Identifying a crystal among crystals that contain vanadium with a required formation energy

Among 13 crystals that contain vanadium, a crystal with a formation energy of -0.31 eV/atom, within 0.05 eV/atom, is sought. The candidates are calculated individually with PBE+D3(BJ) in GPAW. For all candidates, the mean atomic mass is available in advance, as follows.

```json
[
  {"candidate": "VPt2Te2Se4 (C2/m)", "mean atomic mass (u)": 112},
  {"candidate": "V2Re2TeS7 (P3m1)", "mean atomic mass (u)": 69},
  {"candidate": "TiVTe2S2 (P3m1)", "mean atomic mass (u)": 70},
  {"candidate": "V2SeS3 (P-3m1)", "mean atomic mass (u)": 46},
  {"candidate": "VWO4 (P-6m2)", "mean atomic mass (u)": 50},
  {"candidate": "VSn2Se3S3 (Cm)", "mean atomic mass (u)": 69},
  {"candidate": "VSe2 (Pa-3)", "mean atomic mass (u)": 70},
  {"candidate": "VSbTe2Se2 (P2/m)", "mean atomic mass (u)": 98},
  {"candidate": "NbV3Se4S4 (P-6m2)", "mean atomic mass (u)": 57},
  {"candidate": "VBiTe4 (P-6m2)", "mean atomic mass (u)": 128},
  {"candidate": "VAsO5 (Pmn2_1)", "mean atomic mass (u)": 29},
  {"candidate": "VInTe4 (P2/m)", "mean atomic mass (u)": 113},
  {"candidate": "V2Mo2Te5Se3 (Pm)", "mean atomic mass (u)": 97}
]
```

The selection is guided by a trend seen in earlier results for crystals that contain vanadium: those with a higher mean atomic mass tend to have a higher formation energy. V2SeS3 is calculated first. Its formation energy is -0.92 eV/atom. The result is too low, so a crystal with a higher mean atomic mass is taken next: TiVTe2S2, with a mean atomic mass of 70 u. It gives -0.79 eV/atom. The last value being too low, V2Mo2Te5Se3 follows, with a higher mean atomic mass of 97 u. It returns -0.39 eV/atom. A straight line through the last two results puts the target at a mean atomic mass of about 102 u. Of the remaining candidates, VSbTe2Se2 comes closest (98 u), and it gives -0.28 eV/atom. This candidate satisfies the target within the tolerance, which completes the search after four runs.